### Exercise: finding a wanted maximum zone-centre phonon frequency without LO shift among crystals of two elements

We are given 12 crystals of two elements. We look for one whose maximum zone-centre phonon frequency without LO shift equals 236.21 cm⁻¹ to within 10.00 cm⁻¹. Each candidate is calculated separately with RPBE in VASP 6.6.1.

Each candidate's mean atomic mass is given below. These values are known before the search begins.

```json
[
  {"candidate": "ZrOs", "structure": "CsCl type", "mean atomic mass (u)": 140.7},
  {"candidate": "AlIr", "structure": "CsCl type", "mean atomic mass (u)": 109.6},
  {"candidate": "InSb", "structure": "zinc blende", "mean atomic mass (u)": 118.3},
  {"candidate": "MoGe2", "structure": "I4/mmm", "mean atomic mass (u)": 80.4},
  {"candidate": "GaN", "structure": "wurtzite", "mean atomic mass (u)": 41.9},
  {"candidate": "GaSb", "structure": "zinc blende", "mean atomic mass (u)": 95.7},
  {"candidate": "InP", "structure": "zinc blende", "mean atomic mass (u)": 72.9},
  {"candidate": "TaSi", "structure": "rock salt", "mean atomic mass (u)": 104.5},
  {"candidate": "RuP2", "structure": "Pnnm", "mean atomic mass (u)": 54.3},
  {"candidate": "SiGe7", "structure": "Pmm2", "mean atomic mass (u)": 67.1},
  {"candidate": "RuSn2", "structure": "rutile", "mean atomic mass (u)": 112.8},
  {"candidate": "YAl3", "structure": "P6_3/mmc", "mean atomic mass (u)": 42.5}
]
```

Earlier results give us a guide for crystals of two elements. In them, the mean atomic mass and the maximum zone-centre phonon frequency without LO shift mostly move in opposite directions. So a higher mean atomic mass points to a lower maximum zone-centre phonon frequency without LO shift. First we take RuP2. Its maximum zone-centre phonon frequency without LO shift is 485.23 cm⁻¹. Too high. Next comes RuSn2, with a higher mean atomic mass of 112.8 u. It yields 236.06 cm⁻¹. The result for RuSn2, 236.06 cm⁻¹, meets the target of 236.21 cm⁻¹. The search took two runs.